# Worked exercise: setting the lattice parameter c of TiSi4C5 (R3m) through the pressure

Using SevenNet-l3i5+D3(BJ) in SevenNet, we searched for the pressure at which the lattice parameter c of TiSi4C5 (R3m) equalled 38.344 Å within 0.020 Å. Runs could be carried out only at 0, 2, 4 and 6 GPa, so the search was restricted to these settings.

A first run was made at 0 GPa. It gave 38.632 Å. The result so far was too high. Since pressure usually shortens the lattice parameters, the next run used 4 GPa, which gave 38.352 Å. With the result inside the tolerance around the target of 38.344 Å, the search finished after two runs.